**Strain along [1-100] under uniaxial stress as a control on the minimum direct gap of W3MoSeS7 (P3m1)**

This search targets a minimum direct gap of 1.57 eV, within 0.01 eV, for W3MoSeS7 (P3m1). The variable is the strain along [1-100] under uniaxial stress, and PBE+D3(BJ) calculations in VASP 6.6.1 supply each value. Only the settings -1.5, -1, -0.5 and 0 % enter the calculations, so the answer must come from among them.

At −1.5 %, the first calculation yields 1.61 eV. With the first run at the edge of the range and its value too high, every remaining candidate lies on one side. The search turns to −1 % and obtains 1.57 eV. The value now falls within the tolerance, which ends the search after two runs.